Which of 8 crystals that contain aluminium has a maximum atomic spin moment of 6.67 μB, within 0.01 μB, was determined by calculating the maximum atomic spin moment of the candidates one by one with PBE+U in VASP. Below, the volume per atom known from earlier calculations is tabulated for each of the candidates.

| candidate | structure | volume per atom (Å³) |
|---|---|---|
| Eu2Al5Ag5 | Pmmm | 20.52 |
| Li6EuAl6 | C2/m | 18.10 |
| V4AlInO8 | C2/m | 11.41 |
| Gd5Al2Ga | I4/mcm | 27.43 |
| GdAl8Au4Si | I4/mmm | 18.73 |
| EuAl3Ni2 | Cmcm | 17.22 |
| EuAl8Ir4 | I4/mmm | 16.25 |
| EuAl6Cu6 | C2/m | 15.09 |

Among crystals that contain aluminium, a larger volume per atom has been found in earlier results to go mostly with a larger maximum atomic spin moment, and the selection was guided accordingly.

The first candidate was EuAl3Ni2, for which a maximum atomic spin moment of 6.73 μB was obtained. This result is too high, so a crystal with a smaller volume per atom was chosen next: EuAl8Ir4, whose volume per atom is 16.25 Å³. It gave 6.67 μB. Agreement within the tolerance was thereby obtained, and the search among the crystals was ended after two runs.